Target mean nearest-neighbour distance for Mg2SeS (R-3m): search over biaxial strain in the (11-20) plane

The aim is to find the biaxial strain in the (11-20) plane at which Mg2SeS (R-3m) has a mean nearest-neighbour distance of 2.6408 Å, to within 0.0020 Å. Calculations use PBEsol in VASP. The setting can take the values -2.4, -1.2, 0, +1.2 and +2.4 %, and runs at intermediate settings are not possible.

Starting from -2.4 %, the calculation returns 2.5734 Å. The current result is too low, and stretching a crystal usually moves its atoms apart. The search accordingly continues with 0 % and obtains 2.6398 Å. With this, the target is met and the search is complete.